Calculations with SevenNet-0, performed in SevenNet, are used to find the biaxial strain in the (0001) plane at which TiCd2GeO6 (R3) has a density of 5.934 g/cm³, allowing a deviation of 0.010 g/cm³. Calculations are available only at the settings -2, -1, 0, +1 and +2 %.

The first run, at 0 %, gives 6.067 g/cm³. At this stage the value was too high. It is known that stretching a crystal usually lowers its density. The search therefore turned to +2 %, and the result was 5.940 g/cm³. This is close enough to the target of 5.934 g/cm³, and the search stops.